The question is which of 12 crystals of space group P6_3/mmc has a formation energy of -3.1516 eV/atom, within 0.1000 eV/atom. The formation energy is calculated with HSE06 in VASP 6.6.1, one candidate at a time.

For each candidate, the mean nearest-neighbour distance is known from earlier work. The table lists them.

| candidate | mean nearest-neighbour distance (Å) |
|---|---|
| NaBeBi | 2.7725 |
| YAgO2 | 2.1142 |
| LiLaO2 | 1.9421 |
| SiO2 | 1.6013 |
| NaBeSb | 2.7085 |
| NaBeAs | 2.5101 |
| LiTaO2 | 2.1138 |
| YCuO2 | 1.9383 |
| KTaO2 | 2.2651 |
| KZnP | 2.7357 |
| TiO2 | 1.8010 |
| NaBeP | 2.4282 |

Looking at earlier results for crystals of space group P6_3/mmc, the ones with a larger mean nearest-neighbour distance mostly show a higher formation energy, so the mean nearest-neighbour distance serves as a guide in the choice.

1. The first candidate is KZnP, and its formation energy comes out at -0.5133 eV/atom.
2. That is too high, so the next candidate should have a smaller mean nearest-neighbour distance: YCuO2, with 1.9383 Å. It gives -2.5870 eV/atom.
3. Drawing a straight line through the last two points, the target sits near a mean nearest-neighbour distance of 1.7212 Å. The closest remaining crystal is TiO2, at 1.8010 Å, which gives -3.2003 eV/atom.

So this crystal is the one, found after three runs.